Calculations with PBEsol in ABINIT 10.8.3 are used to find the biaxial strain in the (001) plane at which YRh2 (cubic Laves) attains a density of 9.666 g/cm³, to within 0.009 g/cm³. Runs can be carried out at -2.25, -1.5, -0.75 and 0 %, and at no other setting.

The first run, at 0 %, gives 9.478 g/cm³. The value obtained so far is too low. Since stretching a crystal usually lowers its density, the next run uses −1.5 %, which gives 9.603 g/cm³. By a linear estimate through the last two points, the target lies at about −2.26 %. The next run therefore uses −2.25 % and gives 9.667 g/cm³. The result therefore matches the target of 9.666 g/cm³ within the tolerance, and no further runs are needed.